# Tuning the band gap of TiO2 (I4_1/amd) by strain along [100] under uniaxial stress

Goal: a band gap of 2.075 eV (within 0.004 eV) for TiO2 (I4_1/amd), reached by changing the strain along [100] under uniaxial stress. Calculations were done with PBEsol in the unnamed plane-wave code. Runs were only possible at -0.75, 0, +0.75 and +1.5 %.

A first run was made at +1.5 % and gave 2.052 eV.
After the first run at the end of the range gave too low a value, the only settings left were on one side of it. We ran 0 % next. The result was 2.108 eV.
A linear estimate from the last two runs gave about +0.88 %. At +0.75 %, the nearest available setting, the result was 2.077 eV.
The target was met at +0.75 % with 2.077 eV.